## Finding the strain along [100] under uniaxial stress that gives Mg3Te2Se (Imm2) a target band gap

To find the strain along [100] under uniaxial stress at which Mg3Te2Se (Imm2) has a band gap of 2.169 eV (within 0.010 eV), I ran a series of PBEsol calculations in VASP 6.6.1. It should be said that the calculations are restricted to -1.5, 0, +1.5 and +3 %.

At 0 %, the calculation gives 2.050 eV.

The value is below the target. Since one point does not indicate the direction, I tried +1.5 % next, which gave 2.115 eV.

Drawing a straight line through the two most recent points puts the target near +2.7 %, so the next run is at +3 %, the closest setting available, and it yields 2.170 eV.

This agrees with 2.169 eV within the tolerance, so no further runs are needed.